The question is: what pressure brings the lattice parameter a of Li5Cl2F3 (R-3m) to 3.1009 Å, to within 0.0050 Å? The calculations use PET-OMAD-S+D3(BJ) in UPET. For this question, the set of allowed settings is fixed: 0, 1.5, 3 and 6 GPa.

The first run, at 0 GPa, gives 3.1501 Å.

The next run uses 3 GPa and gives 3.0991 Å. This choice follows from two facts: the value so far is too high, and pressure usually shortens the lattice parameters.

This lies within the tolerance around the target, and the search is complete after two runs.

If we interpolate between the runs, the setting for exactly 3.1009 Å is about 2.89 GPa.